The aim is to find the pressure at which BAs (zinc blende) has a mean nearest-neighbour distance of 2.0656 Å, within 0.0020 Å. The runs use PBE+D3(BJ) in GPAW. Calculations are available only at 0, 3, 6 and 12 GPa.

A first calculation at 12 GPa yields 2.0152 Å. The last result was too low. In general, pressure usually brings the atoms closer together. This led to 3 GPa as the next setting, with a result of 2.0510 Å. The last two runs define a straight line. It meets the target at about −0.7 GPa. The next run is at 0 GPa, the nearest setting. The result is 2.0650 Å. This is within the tolerance, and the search ended.